In this section I look among 8 crystals that contain bismuth for one whose band gap is 2.482 eV, to within 0.100 eV. Each candidate was calculated in turn with HSEsol, using the unnamed plane-wave code. The atomic positions and cell shapes are those obtained by an earlier relaxation with PBE. The table below gives the mean atomic mass of every candidate, which was known before the search began.

```
candidate              mean atomic mass (u)
NaBiO2 (P2_1/m)                       65.99
Li2NbBiO6 (R-3)                       41.18
CuBiO2 (P4mm)                         76.13
DyPtBi (half-Heusler)                188.85
AlBiO3 (R3c)                          56.79
Li7BiO6 (R3)                          25.25
KBa4Bi3O (I4/mcm)                    136.82
Mn2BiBr (P-6m2)                       99.69
```

To choose among the candidates, I rely on a trend seen in earlier results for crystals that contain bismuth: where the mean atomic mass is higher, the band gap is mostly smaller.

I began with KBa4Bi3O, for which the band gap comes out as 1.225 eV.

This is too low, so I turned to a crystal with a lower mean atomic mass: CuBiO2, whose mean atomic mass is 76.13 u. It gives 0.000 eV.

The result for CuBiO2 moved away from the target, contrary to the rule of thumb, so the mean atomic mass is evidently not all that matters. I continue the search nonetheless. As the value is too low, I went on to Li7BiO6, whose mean atomic mass of 25.25 u is lower. The calculation gives 3.367 eV.

A linear estimate from the last two results places the target near a mean atomic mass of 38.62 u. The closest remaining candidate is Li2NbBiO6 (41.18 u), which gives 2.520 eV.

The search is over: this is the crystal that meets the target of 2.482 eV.